Screening crystals of space group P3m1 for a target band gap

To find which of 9 crystals of space group P3m1 reaches a band gap of 6.92 eV within 0.05 eV, candidates are calculated in turn with r2SCAN+D3(BJ) in GPAW. Structural relaxation was carried out in advance with PBEsol, and the values were calculated for those structures.

The following table lists the candidates together with their known mean atomic mass.

| candidate | mean atomic mass (u) |
|---|---|
| Cd3HgTe2SeS | 113.01 |
| CsKGeF6 | 39.85 |
| GaSbAsP | 74.34 |
| BaAlGeH | 59.49 |
| AlGa4InP6 | 50.54 |
| In2AsP | 83.88 |
| Cd3Hg3Se5S | 113.83 |
| AlGa2As3 | 65.20 |
| InAlN2 | 42.45 |

The search is guided by a trend seen in earlier results for crystals of space group P3m1, where a higher mean atomic mass mostly comes with a smaller band gap. The search starts with BaAlGeH. Its calculated band gap is 0.97 eV. To raise the value toward the target, we move to a lower mean atomic mass with CsKGeF6, whose mean atomic mass is 39.85 u. Its result is 6.92 eV. This crystal is therefore the one that was looked for, and the search ends here.